We wanted to find the strain along [0001] under uniaxial stress at which the band gap of ZnBeTeSe (R3m) came to 1.60 eV, within 0.01 eV, and answered this with RPBE calculations in GPAW 26.7.0. Before these calculations, the crystal structures had been relaxed with PBEsol. The available settings were 0, +1, +2 and +3 %, and no calculations were made between or beyond them.

The search started with a run at 0 %, which gave 1.66 eV.

With the first run at the end of the available range and its result too high, every remaining candidate lay on one side. We took +1 % next and obtained 1.64 eV.

According to a straight line through the two latest points, the target lay near +3.0 %. A run at +3 %, as close to this as possible, gave 1.55 eV.

Treating the last two results as lying on a straight line gave an estimate of about +1.9 %, so the next run was made at +2 %, yielding 1.60 eV.

The value was within the tolerance of the target, which ended the search.